Calculations with PBE in CP2K were used to determine the biaxial strain in the (001) plane at which the band gap of MgZrO3 (Cm) reaches 2.910 eV, within 0.010 eV. Prior to these calculations, all structures were relaxed with r2SCAN. No settings other than -3.6, -2.4, -1.2 and 0 % were considered in the calculations.

The value obtained in the first run, at -2.4 %, is 2.838 eV. The value is too low. Since one run does not show which way to go, a second run is made at 0 %. It gives 2.966 eV. The last two runs, joined by a straight line, place the target at about -1.0 %. At -1.2 %, the nearest setting available, 2.917 eV is obtained. This value lies within the tolerance, so the search was concluded after three runs.